The target is a maximum lasting d-shell moment of 4.29 μB, within 0.10 μB, among 12 crystals of space group Pm-3m. We evaluate the candidates singly with PBEsol+DMFT in w2dynamics. The crystal structures stem from an earlier r2SCAN relaxation. The calculations assume a paramagnet at 600 K. Each candidate already has a calculated maximum instantaneous d-shell moment, shown in the table.

| candidate | max. instantaneous moment of a d shell (μB) |
|---|---|
| TaNb3B4 | 1.64 |
| ZrV3N4 | 1.94 |
| TiV3N4 | 1.84 |
| HfV3N4 | 1.92 |
| TiAl3N4 | 1.45 |
| Mn4Co8PbSb3 | 3.76 |
| ScMn3S4 | 4.39 |
| Al8Pt7Ru | 1.38 |
| MgCu3O4 | 0.96 |
| TiGa3N4 | 1.39 |
| Nb15In | 1.75 |
| MgFe3O4 | 3.86 |

Among crystals of space group Pm-3m, a larger maximum instantaneous d-shell moment mostly goes with a larger maximum lasting d-shell moment, according to earlier results. The search uses this to pick the next candidate.

The first candidate is ZrV3N4, and its maximum lasting d-shell moment comes out as 0.92 μB.

Too low. The next candidate, ScMn3S4, has a larger maximum instantaneous d-shell moment (4.39 μB) and yields 4.33 μB.

That matches the target of 4.29 μB, and the search stops after two runs.